At which biaxial strain in the (001) plane does Cs2GeCl6 (Fm-3m) have a band gap of 2.502 eV, to within 0.007 eV? We address this with rSCAN calculations in GPAW 26.7.0. Before these calculations, all structures had been relaxed with PBEsol. Only the settings -2.25, -1.5, -0.75 and 0 % were available for the runs.

Run one is at 0 %, with a result of 2.545 eV.

Since the first setting lies at one end of the range, a result that is too high leaves only one side open. The search moves to -0.75 %. This run gives 2.503 eV.

The result falls within the tolerance. In total, the search took two runs.